## Setting the effective electron mass of B2O3 (P3_121) by means of the strain along [0001] under uniaxial stress

I searched for the strain along [0001] under uniaxial stress at which the calculated effective electron mass of B2O3 (P3_121) equals 1.660 mₑ within 0.006 mₑ. All runs used r2SCAN in GPAW 26.7.0. Only a fixed set of settings could be run, namely -3, -1.5, 0, +1.5 and +3 %.

A first run at 0 % resulted in 1.596 mₑ. The result lay below the target, and with only one run the direction was unclear. A run at +1.5 % gave 1.570 mₑ. According to a linear estimate, the target lies at about -3.7 %. The run at -3 %, as close to this as the settings allow, gave 1.663 mₑ. This is within the tolerance, so the search ended there after three runs.